Goal: an in-plane stress of -8.048 GPa (tolerance 1.000 GPa) for BN (zinc blende), by adjusting the biaxial strain in the (111) plane. Method: PBE in CP2K. In this setup, runs are possible only at -1, -0.5, +0.5 and +1 %.

At +0.5 %, the first result was 4.987 GPa. So far the result is too high. It is known that more stretching needs more tensile stress. On that basis I continued with -0.5 %, which gave -5.234 GPa. A straight line through the last two runs reaches the target at about -0.78 %. The nearest available setting is -1 %, which gave -10.713 GPa. I found no setting that gives -8.048 GPa within the tolerance. The settings -1 % and -0.5 % are adjacent, and their results lie on either side of the target without reaching it. Of the two, -1 % comes closest with -10.713 GPa. Interpolating linearly, the target would be reached at about -0.76 %.